The bulk modulus of PbS (rock salt) should come to 59.81 GPa (tolerance 0.90 GPa). The share of Pb replaced by Mg is varied, and each setting is calculated with PBEsol in VASP. We can set up runs at 0, 25, 50, 75 and 100 % and at no other setting.

Starting at 25 %, the calculation gives 62.15 GPa. Since the value is too high and the trend is unknown, a test run follows at 75 %: 70.13 GPa. On a linear estimate the target lies at about 10 %. The closest setting that can be run is 0 %: 60.01 GPa. Close enough to 59.81 GPa. Stopped after three runs.